Find the biaxial strain in the (001) plane that brings the volume per atom of Ti2SnPb3O9 (Cm) to 15.039 Å³ within 0.020 Å³. Calculations use MACE-MPA-0 in MACE 0.3.16. We may carry out runs at -0.75, 0, +0.75 and +1.5 % and at no intermediate or additional settings.

At 0 % the result is 14.750 Å³. The current result is too low. Given that stretching a crystal usually gives it more volume, +0.75 % is the sensible next choice, and it yields 14.892 Å³. A straight line through the two latest results meets the target near +1.53 %, so the next run is at +1.5 %: 15.034 Å³. This is within the tolerance of the target, so the search ends here.

The runs described above are collected in the following table, in the order they were performed.

\begin{tabular}{lr}
\hline
strain (\%) & volume per atom (Å³) \\
\hline
0 & 14.750 \\
0.75 & 14.892 \\
1.5 & 15.034 \\
\hline
\end{tabular}